Selection of a crystal of prescribed minimum optical phonon frequency from crystals that contain phosphorus

Which of 10 crystals that contain phosphorus has a minimum optical phonon frequency of 17.69 cm⁻¹ (tolerance 3.00 cm⁻¹)? Candidates are evaluated sequentially with MACE-MPA-0 in MACE. From earlier calculations, the candidates have the following bulk moduli:

| candidate | structure | bulk modulus (GPa) |
|---|---|---|
| Ga5Sb4P | Imm2 | 51.6 |
| Al2B3P3N2 | Cm | 87.5 |
| Ga4SbAs2P | Pmm2 | 61.2 |
| Al6As3P2N | P31m | 86.4 |
| Ga3BP2N2 | P-4m2 | 92.9 |
| In6As3P2N | P3m1 | 61.6 |
| Al8AsP7 | R3 | 80.9 |
| Cd2PI | R-3m | 46.2 |
| Al4In3As3P4 | R3m | 75.5 |
| Al3Ga4As6P | I-4m2 | 74.2 |

Earlier results for crystals that contain phosphorus show that a higher bulk modulus mostly accompanies a higher minimum optical phonon frequency. This trend guides the choice of candidates.

For Ga4SbAs2P, the first candidate, the calculated minimum optical phonon frequency is 58.11 cm⁻¹. Since the result is too high, the next candidate has a lower bulk modulus. Cd2PI, with 46.2 GPa, gives 16.95 cm⁻¹. This is the crystal that was sought, and the search ends.